**Adjusting pressure to set the lattice parameter c of VBO4 (I-4)**

Calculations with PET-OMat-S in UPET were used to find the pressure that brings the lattice parameter c of VBO4 (I-4) to 7.2822 Å within 0.0020 Å. The computed settings are restricted to 0, 2, 4 and 6 GPa.

A first run was made at 0 GPa. It gives 7.3122 Å. The value obtained so far is too high, and pressure usually shortens the lattice parameters. The search therefore moved to 2 GPa, where the result is 7.2832 Å. This is within the tolerance, and the search ends after two runs.